Tuning the density of states near the Fermi level of YNb6Sn6 (P6/mmm) by share of Nb replaced by V

To find the share of Nb replaced by V at which YNb6Sn6 (P6/mmm) had a density of states near the Fermi level of 0.654 states/eV per atom, within 0.010 states/eV per atom, a series of PBEsol calculations was run in GPAW. Relaxation of the crystal structures had been carried out beforehand with r2SCAN. Runs were possible at 0, 16.7, 66.7, 83.3 and 100 % and at no intermediate or further settings.

The search began at 0 %, which gave 0.427 states/eV per atom. Since the first run was at the limit of the range and gave too low a value, every remaining candidate lay on one side of it. The following run used 66.7 % and returned 0.622 states/eV per atom.

A straight line through the last two runs reached the target at about 78 %. The nearest available setting was 83.3 %, which gave 0.649 states/eV per atom. The search was therefore finished, having reached 0.654 states/eV per atom within the tolerance.